Sought: the strain along [0001] under uniaxial stress at which NiMoP2 (P6_3/mmc) has a volume per atom of 13.330 Å³, within 0.010 Å³. Calculated with MACE-MPA-0 in MACE. Runs are possible only at the following settings: -1.2, 0, +1.2 and +2.4 %.

The first run, at 0 %, gives 13.298 Å³.

The current value is too low. It is known that stretching a crystal usually gives it more volume. The next setting is therefore +1.2 %, giving 13.352 Å³.

No available setting gives 13.330 Å³ within the tolerance. It falls between the results for 0 % and +1.2 %, and the closer of these is +1.2 %, with 13.352 Å³. Linear interpolation suggests about +0.7 %.